Using PBEsol in VASP 6.6.1, we work through 13 crystals that contain copper, one at a time, in search of a formation energy of -2.5130 eV/atom within 0.1000 eV/atom. For all candidates, the mean atomic mass is known in advance, as the following table shows.

```
candidate,structure,mean atomic mass (u)
ZnCu2SnO4,I-4,46.90
Cu6Te2Se3S,P3m1,75.45
CuAu2Sn3,Cm,135.60
NaLu2CuO4,I-4m2,62.56
MnCu2SnS4,I-42m,53.62
Cu5Ru,R-3m,69.80
CoCu3Sn4,P-3m1,90.55
Hf4CuAg,C2/m,147.56
GaCuW2O8,C2/c,52.41
Cu3AgBr4,Pm-3m,77.27
Al3Cu2Ir,Fmm2,66.71
MgAl3GaCuO8,R3m,26.18
MnCuPt,P3m1,104.52
```

Earlier results establish a rule that holds for crystals that contain copper: the mean atomic mass and the formation energy mostly rise together. This rule steers the search.

The search starts at ZnCu2SnO4, whose formation energy is -0.9649 eV/atom.

To bring the result down, we take a crystal with a lower mean atomic mass, namely MgAl3GaCuO8 at 26.18 u. Its result is -2.5131 eV/atom.

This crystal is the one the search looks for, so it ends here.